Goal: find the share of Cr replaced by Mo at which the lattice parameter a of NbCr2 (cubic Laves) reaches 6.9885 Å, within 0.0300 Å. Calculations with r2SCAN in VASP 6.6.1 answer this. We can run at 0, 25, 50, 75 and 100 %, nothing in between.

Starting at 100 %: 7.4360 Å.

Since the first run was at the end of the range and already came out too high, the search can move in one direction only. 50 % gives 7.1842 Å.

Following a straight line through the last two runs, about 11 % should hit the target. At 0 %, the nearest setting available, the result is 6.8971 Å.

Drawing a straight line through the last two results puts the target near 16 %. Next run at 25 %, the nearest available, gives 7.0459 Å.

No setting meets the target of 6.9885 Å. The results of 0 % and 25 %, neighbouring settings, lie on either side of it, but neither is within the tolerance. Closest is 25 %, with 7.0459 Å. A straight line between the two results reaches 6.9885 Å at about 15 %.